Searching chlorine-doped crystals for a target change in volume per atom

The aim was to find, among 10 chlorine-doped crystals, a crystal whose change in volume per atom equals 3.01 % to within 0.20 %. Each candidate was calculated in turn using SevenNet-l3i5 in SevenNet.

Values of distance to the site's neighbours for each candidate, taken from earlier calculations, are listed below.

```
candidate  crystal structure                      defect  mean distance to neighbours (Å)
K2TaSbO6               Fm-3m  Cl-doped, cell of 40 atoms                           2.3132
ZrHfSi2O8                I-4  Cl-doped, cell of 24 atoms                           2.3819
Mg2SeS                  P3m1  Cl-doped, cell of 32 atoms                           2.6368
Bi2SO2                I4/mmm  Cl-doped, cell of 25 atoms                           2.7706
ThSiS                 I4/mmm  Cl-doped, cell of 30 atoms                           2.9676
MgO                rock salt  Cl-doped, cell of 54 atoms                           2.3417
Cd2HgSe3               I-4m2  Cl-doped, cell of 30 atoms                           2.8477
Hf3TaC4                 R-3m  Cl-doped, cell of 32 atoms                           2.4791
Sc2GaInO6                 Cm  Cl-doped, cell of 30 atoms                           2.2209
NbVO5                     Cc  Cl-doped, cell of 28 atoms                           2.4208
```

In previous work on chlorine-doped crystals, crystals with a larger distance to the site's neighbours were found for the most part to have a smaller change in volume per atom. This observation informed the order in which candidates were examined.

The first candidate, Cl-doped Sc2GaInO6, gave a change in volume per atom of 5.31 %.

The result lies above the target. The next candidate, Cl-doped Hf3TaC4, has a larger distance to the site's neighbours (2.4791 Å) and gave 1.90 %.

Joining the last two results by a straight line gives a distance to the site's neighbours of approximately 2.3951 Å for the target. The candidate nearest to this, Cl-doped ZrHfSi2O8 (2.3819 Å), returned 4.65 %.

Fitting a straight line to the last two results suggests a distance to the site's neighbours of roughly 2.4399 Å. Cl-doped NbVO5, at 2.4208 Å, is the closest of the candidates left and gave 3.97 %.

The search was therefore concluded without a match. The results, taken together with the guiding rule, place the distance to the site's neighbours of the sought crystal between 2.4208 Å and 2.4791 Å, whereas no remaining candidate lies in that interval. Of the crystals examined, Cl-doped NbVO5 came nearest, with 3.97 %.